In this protocol the effective hole mass of 10 crystals of space group P3m1 that contain selenium is calculated one crystal after the other with LDA in CP2K 2026.2 until one of them reaches 0.202 mₑ within 0.008 mₑ. Values of the minimum direct gap from earlier calculations are available for all candidates and are listed below.

| candidate | minimum direct gap (eV) |
|---|---|
| Al2TeSe | 1.3 |
| Zn2TeSe | 0.4 |
| Ga8Se7S | 0.7 |
| AlInTeSe | 0.4 |
| Zn3CdSeS3 | 1.2 |
| ZrSnSe2S2 | 1.1 |
| MgZn3Se4 | 1.3 |
| Ga6In2TeSe7 | 0.4 |
| Mg4TeSe3 | 1.4 |
| Al8Se7S | 2.0 |

In earlier results for crystals of space group P3m1 that contain selenium, those with a larger minimum direct gap have mostly shown a larger effective hole mass too, and the selection of candidates relies on this.

The search starts with ZrSnSe2S2, whose effective hole mass is calculated to be 0.297 mₑ.

Since the result lies above the target, we turn to a crystal with a smaller minimum direct gap, namely Ga8Se7S at 0.7 eV. It gives 0.206 mₑ.

The crystal therefore matches the target within the tolerance and is the one the search was looking for.